This search looks for the strain along [001] under uniaxial stress at which the transverse strain of TiRuO4 (P-42_1m) equals -0.161 % within 0.040 %. Each run is a PBE calculation in the unnamed code. Runs are possible at -1, -0.5, +0.5 and +1 %, and at no settings outside this list.

The first run, at -0.5 %, gives 0.182 %. So far the result has been too high. A crystal that is stretched in one direction usually shrinks across it, which is why I chose +0.5 % for the next run. The result was -0.183 %. The value is within the tolerance, which completes the search in two runs.